We ask at which strain along [0001] under uniaxial stress the minimum direct gap of BP (wurtzite) reaches 2.554 eV, within 0.010 eV. LDA calculations in PySCF 2.15.1 answer this. All geometries had been optimized with r2SCAN before this work. Calculations are available only at -3.6, -2.4, -1.2 and 0 %.

Run one uses 0 % and gives 2.769 eV. The search began at an end of the available settings. That result exceeds the target. The next candidate is -2.4 %, on the only side left. It yields 2.628 eV.

The last two runs suggest, by a straight line, about -3.7 %. The closest setting we can use is -3.6 %. It yields 2.559 eV. The result lies within the tolerance. The search ends after three runs.

The table below lists all runs in the order in which they were made.

| strain (%) | minimum direct gap (eV) |
|---|---|
| 0 | 2.769 |
| -2.4 | 2.628 |
| -3.6 | 2.559 |